**On the pressure required for a prescribed mean nearest-neighbour distance of Zn2CdHgS4 (Cm)**

At which pressure does the mean nearest-neighbour distance of Zn2CdHgS4 (Cm) attain 2.3695 Å, within a tolerance of 0.0030 Å? This question is addressed by r2SCAN calculations in VASP. The available runs are restricted to settings of 0, 1.5, 3 and 6 GPa.

A first calculation is made at 0 GPa, giving 2.3861 Å. The value obtained so far is too high. Since pressure usually brings the atoms closer together, the next run used 1.5 GPa, which gave 2.3696 Å. With this result inside the tolerance, the search is complete after two runs in total.